# Searching crystals that contain silver for a given maximum atomic spin moment

This section searches 13 crystals that contain silver for a maximum atomic spin moment of 4.05 μB, with a tolerance of 0.10 μB. The calculations use PBE in FLEUR and proceed candidate by candidate. Previous calculations supply the density of states near the Fermi level for all candidates. They are listed below.

| candidate | DOS within 0.2 eV of the Fermi level (states/eV per atom) |
|---|---|
| TiAl2Ag (Heusler) | 0.86 |
| VAg3 (Cu3Au type) | 0.69 |
| Al2CoAg (P4/mmm) | 0.48 |
| Mn2GaAg4Sn (R-3m) | 0.34 |
| CoAg3 (P-6m2) | 0.71 |
| Mn2GaAg4Pb (R-3m) | 0.36 |
| CoCuAg2 (R3m) | 0.71 |
| AlNi2Ag (P3m1) | 0.97 |
| ZnFeNiAg (Pmm2) | 0.83 |
| CoAgAu2 (Pmm2) | 1.00 |
| NiAg2Pt (P3m1) | 1.00 |
| MnCuAg2 (P4/mmm) | 0.44 |
| Co3Ag (Cu3Au type) | 1.14 |

Among crystals that contain silver, a higher density of states near the Fermi level has in earlier results mostly gone together with a smaller maximum atomic spin moment. The search draws on this tendency.

For ZnFeNiAg, the first candidate, the calculation yields 2.78 μB. The result falls short of the target. We therefore turn to Al2CoAg, whose density of states near the Fermi level of 0.48 states/eV per atom is lower. Its value is 0.68 μB. For Al2CoAg, the value moved the wrong way. So the density of states near the Fermi level does not decide the matter alone. The search proceeds. Since the value is too low, the next candidate should have a lower density of states near the Fermi level. For Mn2GaAg4Sn (0.34 states/eV per atom), the result is 4.02 μB. This lies within the tolerance. This crystal is the one that was sought.